To locate the biaxial strain in the (0001) plane at which InN (wurtzite) attains a minimum optical phonon frequency of 85.70 cm⁻¹ within 0.60 cm⁻¹, we performed PBEsol calculations in Quantum ESPRESSO 7.5 at several settings. Runs are available at -1.5, 0, +1.5 and +3 % and at no other setting.

Starting at 0 %, we obtain 83.90 cm⁻¹. The first value is below the target, and to learn which direction to take, we perform a second run at +3 %, where the result is 89.58 cm⁻¹.

A straight line through the last two runs reaches the target at about +1.0 %. The nearest available setting is +1.5 %, and there the calculation gives 86.87 cm⁻¹. The search ends without a setting that satisfies the tolerance. Settings 0 % and +1.5 % are neighbours and their results enclose the target of 85.70 cm⁻¹, yet both miss it by more than allowed. Interpolating linearly between them places the target near +0.9 %, while the closest actual result, 86.87 cm⁻¹, belongs to +1.5 %.